# Identifying a crystal of specified minimum direct gap among crystals of space group R3

Among 10 crystals of space group R3, one with a minimum direct gap within 0.20 eV of 3.18 eV is sought. Calculations are performed with HSE06@PBE in GPAW 26.7.0 for a single candidate at a time. Structural relaxation was carried out beforehand with a different method, PBEsol.

The mean atomic mass of each candidate is already known and is listed below.

\begin{tabular}{lr}
\hline
candidate & mean atomic mass (u) \\
\hline
HfZn2SnO6 & 52 \\
Zr3Ge3N8 & 43 \\
HfZn2SiO6 & 43 \\
LiTaNbHO6 & 38 \\
ZnCdSi2O6 & 33 \\
NaHgAs3O6 & 49 \\
HfZn2GeO6 & 48 \\
Li2ZnCdF6 & 31 \\
Ga8AsP7 & 53 \\
AlGa5As4P2 & 61 \\
\hline
\end{tabular}

The choice of candidates is guided by earlier results for crystals of space group R3, in which a higher mean atomic mass mostly accompanies a smaller minimum direct gap.

LiTaNbHO6 is calculated first. Its minimum direct gap is 5.17 eV. Since the result is too high, the search moves to a higher mean atomic mass. The candidate HfZn2GeO6, whose mean atomic mass is 48 u, gives 4.99 eV. As the result exceeds the target, the next candidate should have a higher mean atomic mass. Ga8AsP7, at 53 u, is chosen and yields 0.58 eV. A linear estimate from the two latest results gives a mean atomic mass of approximately 50 u. Of the candidates not yet calculated, NaHgAs3O6 lies nearest at 49 u, and it yields 3.06 eV. The search among the crystals is therefore complete, with this crystal meeting the target of 3.18 eV.